Among 13 crystals that contain zinc, we searched for one with a density of 7.43 g/cm³, within 0.20 g/cm³, calculating the density with PBE in the unnamed code for one candidate at a time. For all candidates, the mean atomic mass was available beforehand and is listed below.

```
candidate,structure,mean atomic mass (u)
Mg2Zn3O5,Imm2,32.47
CdZnS2,P3m1,60.48
Zn4Ni2PdPt,Pmmm,85.05
Zn4CdGeO6,Cm,45.21
ScZn2Ru,Heusler,69.20
Zn7HgSe2S6,Cm,63.03
Zn3Cd2Te3Se2,R3m,96.17
ZnS,P3m1,48.72
ZnCd7TeSe3S4,Pm,84.06
ZnCd8Hg3Se10S2,P1,100.84
ZnNi4,R-3m,60.03
ZnCd4HgSe5S,P1,95.21
MnZnW,Ama2,101.39
```

Among crystals that contain zinc, a higher mean atomic mass had mostly gone with a higher density in earlier results, and this was used to select the next candidate.

The calculation for CdZnS2, the first candidate, yielded 4.36 g/cm³. This result was too low, so a crystal with a higher mean atomic mass was taken next: Zn4Ni2PdPt, with 85.05 u, gave 10.58 g/cm³. The last two results, joined by a straight line, pointed to a mean atomic mass of about 72.61 u. Among those left, ScZn2Ru was closest at 69.20 u, and it gave 7.40 g/cm³. The search among crystals ended here, as this candidate matched the target within the tolerance.